Determination of the biaxial strain in the (100) plane that sets the in-plane stress of Si3Ge4Sn (Cm)

Calculations with PET-OMat-S in UPET 0.3.1 determine which biaxial strain in the (100) plane brings the in-plane stress of Si3Ge4Sn (Cm) to -1.31 GPa, within 0.20 GPa. The available settings are restricted to -1.5, -0.75, +0.75 and +1.5 %.

A first calculation at -1.5 % gives -2.41 GPa.

With the result too low, the search turns to the side indicated by physics: more stretching needs more tensile stress. Accordingly, -0.75 % is run next and returns -1.18 GPa.

The result matches -1.31 GPa within the tolerance. The search ends here.